# Searching crystals of space group I4/mmm for a target transverse speed of sound

Which of 12 crystals of space group I4/mmm has a transverse speed of sound of 1.915 km/s, within 0.100 km/s? We calculate the transverse speed of sound for one candidate at a time, with SevenNet-l3i5 in SevenNet.

Past calculations have worked out the mean nearest-neighbour distance for each of these crystals. The table below collects them.

```
candidate	mean nearest-neighbour distance (Å)
Sc2InN3	2.2377
Zr2TiN2O	2.2246
Cs2CdF4	2.4776
Fe2CoNi	2.4482
TiTa2V2C5	2.1163
Sc2AlN3	2.0934
LaPt2Si2	2.6399
Zr2HfCN2	2.2935
Ni2IrSi6	2.3692
Sc2GaN3	2.1462
Cs2AuF4	2.4598
Al2Co2Cu	2.4772
```

Among crystals of space group I4/mmm, a larger mean nearest-neighbour distance mostly goes with a lower transverse speed of sound, according to earlier results. The search uses this to pick the next candidate.

We start with Cs2AuF4. The result is 1.207 km/s. That falls short. Next is Ni2IrSi6, whose mean nearest-neighbour distance is smaller at 2.3692 Å. The calculation yields 1.983 km/s. This is the crystal the search was looking for.